**Search over thickness of a film with (110) faces for a set mean nearest-neighbour distance in Si2GeC (Pmc2_1)**

PBE calculations in the unnamed code are used to find the thickness of a film with (110) faces that gives Si2GeC (Pmc2_1) a mean nearest-neighbour distance of 1.991 Å. A result within 0.002 Å counts as a match. Only 6, 9, 12 and 15.1 Å can be used as settings.

The search starts at 15.1 Å. The result there is 2.008 Å. The first run sat at the edge of the available settings. It came out too high. Settings on only one side are left to try. The run with 12 Å gives 2.001 Å.

Not far enough yet. The next setting is 9 Å, further in the same direction. It gives 1.990 Å. That is within the allowed distance from 1.991 Å. The search is complete.